# The electron affinity of films with (100) faces: a targeted screening

This search looks among 15 films with (100) faces for one whose electron affinity is 3.3 eV within 0.1 eV, calculating candidates one by one with PBEsol in VASP.

The table below gives the band gap of each candidate, taken from earlier calculations.

```
candidate	crystal structure	film	band gap (eV)
NbAlO4(100)	P2_1	14.6 Å	2.55
GeSnO4(100)	Pmn2_1	7.7 Å	0.48
HfVO4(100)	Cmmm	6.5 Å	0.32
Mg3Br4F2(100)	I4/mmm	3.9 Å	2.62
MgZn3O4(100)	Imm2	6.9 Å	1.31
In2CuPS2(100)	I-4m2	8.0 Å	0.33
MgSiO3(100)	Pnma	7.4 Å	3.35
Sr2MgWO6(100)	I4/m	5.6 Å	2.73
HgCdTe2(100)	Pmn2_1	6.9 Å	1.43
Sc2Al2InN5(100)	C2/m	13.2 Å	0.39
HfWO4(100)	P4/nmm	3.5 Å	0.19
Ga3As2P(100)	Imm2	7.9 Å	0.96
CaLi2SiO4(100)	I-42m	10.1 Å	3.92
ZnCd2Te3(100)	I-4m2	4.5 Å	1.99
In2CuAgTe2Se2(100)	C2	12.2 Å	0.64
```

Previous results for films with (100) faces suggest that their electron affinity mostly falls as the band gap rises, being smaller where the band gap is larger. This relation guided which candidates were tried. We begin with HgCdTe2(100), which gives 3.9 eV. With the result too high, the search moves to ZnCd2Te3(100), whose band gap of 1.99 eV is larger, and obtains 3.3 eV. Its value matches the target of 3.3 eV within the tolerance, so this crystal is the one the search was looking for.